Which of 9 crystals that contain tin has a minimum direct gap of 0.81 eV, within 0.05 eV? We calculate the minimum direct gap for one candidate at a time with rev-vdW-DF2 in VASP. Earlier calculations provide the formation energy of every candidate. We collect them in the following table.

```
candidate	structure	formation energy (eV/atom)
SnPbI4	R-3m	-0.882
SnTe	P6_3/mmc	-0.124
ZnGe2Sn3O6	P4mm	-1.301
GeSnS2	Pmn2_1	-0.490
SnPbF4	P4/nmm	-2.415
SnTe	Cmc2_1	-0.279
PbSnS2	R3m	-0.391
Sn3Se5S	P31m	-0.367
Sn2Pb2Se3S	Pm	-0.528
```

Earlier results for crystals that contain tin show that those with a higher formation energy mostly have a smaller minimum direct gap, and we use this to guide the choice.

Our first choice is GeSnS2. Its minimum direct gap is 1.14 eV. To bring the result down, we choose SnTe (Cmc2_1), whose formation energy is higher at -0.279 eV/atom. The calculation gives 0.67 eV. The straight line through the last two results meets the target at a formation energy of about -0.342 eV/atom, so Sn3Se5S, with -0.367 eV/atom, comes next. It gives 0.81 eV. This is the crystal we were looking for, and the search ends here.